Calculations with MACE-MPA-0 in MACE 0.3.16 are used to find the pressure at which the mean nearest-neighbour distance of InAg2Au (Heusler) is 2.8566 Å, within 0.0050 Å. The set of settings at which runs are possible is limited to 0, 3, 6 and 12 GPa.

Starting at 0 GPa, the calculation returns 2.9107 Å. The current value is too high. It is known that pressure usually brings the atoms closer together. The search therefore moves to 3 GPa, which yields 2.8790 Å. A linear estimate from the last two runs gives about 5.1 GPa. Since 6 GPa is the nearest available setting, it is used next, yielding 2.8537 Å. The target, 2.8566 Å, is thus reached within the tolerance after three runs.